The question is which biaxial strain in the (0001) plane brings the density of NbN (NiAs type) to 8.06 g/cm³, within 0.02 g/cm³. Each run uses PBE in CP2K 2026.2. Runs can be made at -2, -1, 0, +1 and +2 % and at no other settings.

Starting at 0 % gives 8.18 g/cm³. The value so far is too high. Since stretching a crystal usually lowers its density, the next run uses +2 %, which gives 7.95 g/cm³. On a straight line through the last two points, the target lies at about +1.0 %. A run at the nearest setting, +1 %, gives 8.06 g/cm³. The result lies within tolerance, and the search is complete after three runs.